At what pressure does the band gap of TiS2 (I-42d) come to 1.254 eV (within 0.010 eV)? To find out, we ran LDA calculations in GPAW 26.7.0. The structures used here come from an earlier relaxation with PBEsol. The available settings are 0, 0.5, 1 and 1.5 GPa, and no others can be run.

Starting at 0 GPa, we get 1.339 eV.

With the first run at one end of the range and its value too high, the remaining choices all lie on one side. Running 0.5 GPa gives 1.257 eV. With that, the result is inside the tolerance and no further runs are needed.